We search 9 crystals that contain tungsten for one with a minimum direct gap of 1.524 eV to within 0.030 eV, running rVV10 calculations in VASP one candidate at a time. The geometries used here come from an earlier relaxation with PBE+D3(BJ). The table below gives the known mean atomic mass of each candidate.

```
candidate        mean atomic mass (u)
WMo3Se7S (P3m1)                  88.0
WTeSe (P-6m2)                   130.1
W2MoSe2S4 (Cm)                   83.3
WSeS (P-6m2)                     98.3
WMoSe2S2 (Cm)                    83.6
WMoS4 (P-3m1)                    68.0
W4Te3Se5 (Cm)                   126.1
W2MoS6 (Cm)                      72.9
WMo2SeS5 (P3m1)                  68.3
```

Among crystals that contain tungsten, a higher mean atomic mass has mostly gone with a smaller minimum direct gap in earlier results, which helps us decide what to try.

1. We start with W2MoS6, whose minimum direct gap comes out as 1.425 eV.
2. With the result below the target, the next choice is WMoS4, which has a lower mean atomic mass of 68.0 u. Its result is 1.540 eV.

That meets the target of 1.524 eV, and this crystal is the one we were after.